**Finding the biaxial strain in the (010) plane that gives Si2GeO6 (C222) a desired minimum direct gap**

The question here is at which biaxial strain in the (010) plane the minimum direct gap of Si2GeO6 (C222) reaches 4.472 eV, within 0.020 eV. Calculations with PBEsol in VASP 6.6.1 are used to answer it. Calculations are available only at the following settings: 0, +1, +2 and +3 %.

The first run, at 0 %, gives 4.649 eV. Starting at the limit of the range, the first run gave too high a value. The remaining settings all lie on one side of it. Of these, +2 % comes next. Its run gives 4.525 eV. Following a straight line through the previous two results leads to about +2.9 %, so the next run is at +3 %. It gives 4.427 eV. Between +2 % and +3 % the result passes through 4.472 eV, but no available setting lies close enough to it. The best we can offer is +3 %, which gives 4.427 eV. If the results change linearly between the two settings, the target would be met at about +2.5 %.